## How the band gap of CaZn2P2 (P-3m1) depends on pressure: status of the search

For CaZn2P2 (P-3m1), I want to know at which pressure the band gap equals 1.516 eV to within 0.010 eV. I run GPAW with HSE06@PBE at a series of settings to find out. For the structures I used geometries previously relaxed with PBEsol. I can only run calculations at the following settings: 0, 5, 10 and 20 GPa.

I started at 0 GPa, which gives 1.579 eV. Since the first value, taken at one end of the available settings, was too high, the remaining candidates all lie on a single side. Next comes 5 GPa, and it gives 1.510 eV. Since this is within the tolerance, no further runs were needed. An interpolation between the runs places the setting for exactly 1.516 eV near 4.57 GPa.